To determine the biaxial strain in the (0001) plane that gives Ge3N4 (P6_3/m) a band gap of 1.609 eV (within 0.040 eV), I performed calculations with PBE in the unnamed plane-wave code. The available data are limited to the settings 0, +1, +2 and +3 %.

At +2 %, the starting point, the result is 1.340 eV. As the value is too low and its dependence on the setting is not yet known, I made a second run at +1 %. It gives 1.592 eV. This lies within the tolerance of the target, so I end the search here, after two runs.